Here the uniaxial stress of ZnCd2Pt (P4/mmm) should come out at −0.394 GPa, within 0.100 GPa. The unknown is the strain along [001] under uniaxial stress. We search for it with PBEsol runs in VASP. We can only run the calculations at -2, -1, +1 and +2 %.

Run one, at +2 %, returns 1.792 GPa. So far the value is too high. Since more stretching needs more tensile stress, the search moves to +1 %. The result is 0.904 GPa. On a straight line through the last two results, the target lies at about −0.5 %. At −1 %, the nearest available setting, we get −0.363 GPa. That lies within the tolerance. The search is complete after three runs.